Target: a volume per atom of 18.51 Å³ for AlP (zinc blende), within 0.50 Å³. Setting varied: share of Al replaced by B. Method: MACE-MPA-0 in MACE. The data set covers 0, 25, 50, 75 and 100 % and no other settings.

The search begins at 100 %, with a result of 11.61 Å³. The first run used a setting at one end of the range. Its result was too low. Only settings on one side are left. The next run uses 75 % and gives 13.35 Å³. A linear estimate places the target at about 1 %. So the next run is at 0 %, which gives 20.68 Å³. A linear estimate from the last two runs gives about 22 %. We run at the nearest setting, 25 %, and get 18.50 Å³. This meets the target of 18.51 Å³. The setting is 25 %, with 18.50 Å³. The search took four runs.

Each run described above appears in the table below, in order.

```
share replaced (%)  volume per atom (Å³)
100                                11.61
75                                 13.35
0                                  20.68
25                                 18.50
```